Matching a set work function for Nb2CO2 (single layer) by varying the biaxial strain in its plane

Runs with r2SCAN in GPAW are used to determine the biaxial strain in its plane at which Nb2CO2 (single layer) has a work function of 5.66 eV, within 0.01 eV. The settings open to calculation are limited to -2, -1, 0, +1 and +2 %.

At 0 %, the first calculation gives 5.71 eV.

The result exceeds the target, and a second point is needed to see which way to go. At -2 % the value is 5.82 eV.

On a linear estimate from the two latest runs, the target lies near +0.9 %. The nearest setting is +1 %, giving 5.66 eV.

This lies within the tolerance, so the search ends here.